### Finding the share of Sr replaced by Ca that gives BaSr3Sb2O (I4mm) a desired lattice parameter c

Using the unnamed code with r2SCAN, we looked for the share of Sr replaced by Ca at which BaSr3Sb2O (I4mm) attains a lattice parameter c of 17.5068 Å, accepting results within 0.0200 Å. Runs are available at 0, 33.3, 66.7 and 100 % and at no other settings.

Our first calculation was done at 0 %. It yields 17.8248 Å.

Because the first run was already at a limit of the range and came out too high, the remaining choices all fall on one side. 66.7 % was next in line and produced 17.5868 Å.

A straight line through the last two runs reaches the target at about 89 %. The nearest available setting is 100 %, which gives 17.4958 Å.

This is close enough to 17.5068 Å to satisfy the tolerance, and the search stops at this point.